Search among crystals of three elements for a given effective hole mass

The question is which of 11 crystals of three elements reaches an effective hole mass of 0.31 mₑ to within 0.05 mₑ. Candidates are calculated one after another with PBEsol in CP2K 2026.2.

The candidates and their minimum direct gap, as obtained in earlier calculations, are set out below.

```
candidate             minimum direct gap (eV)
ZrSiO4 (I4_1/a)                           4.3
Al4SbAs3 (I-42m)                          1.0
YTaO4 (P-4m2)                             2.9
GeSnC6 (P-42m)                            0.8
LuScS3 (R-3c)                             1.4
HfPbO3 (Amm2)                             2.6
TiGe3O8 (C2/m)                            1.8
TaAlO4 (C2/c)                             3.3
Zn3Te2Se (Imm2)                           0.9
LiZnP (half-Heusler)                      1.5
NbPO5 (P4/nmm)                            3.5
```

Earlier work on crystals of three elements shows that a larger minimum direct gap is mostly found together with a larger effective hole mass, and this is used to direct the search.

Candidate 1: Al4SbAs3. Result: 0.20 mₑ.

Too low. Moving to a larger minimum direct gap, the search takes LuScS3, whose minimum direct gap is 1.4 eV, and obtains 0.33 mₑ.

This crystal is therefore the one sought, and no further candidates are examined.